# Share of Ta replaced by Nb needed to reach a target lattice parameter a in Ta5VN6 (P-6)

Using SCAN in VASP, we determine at which share of Ta replaced by Nb the lattice parameter a of Ta5VN6 (P-6) comes to 5.1713 Å, within 0.0008 Å. Calculations are available only at the following settings: 0, 20, 60, 80 and 100 %.

The search starts at 60 %, and the value there is 5.1661 Å. This is too low, and with only one run it is not yet clear which way to go. A second run is therefore made at 20 %, giving 5.1580 Å. A linear estimate from the last two results puts the target near 86 %. We run the closest available setting, 80 %, and obtain 5.1687 Å. Drawing a straight line through the last two points gives about 95 % for the target. The nearest setting we can use is 100 %. It gives 5.1712 Å. The value is within the tolerance, which completes the search after four runs.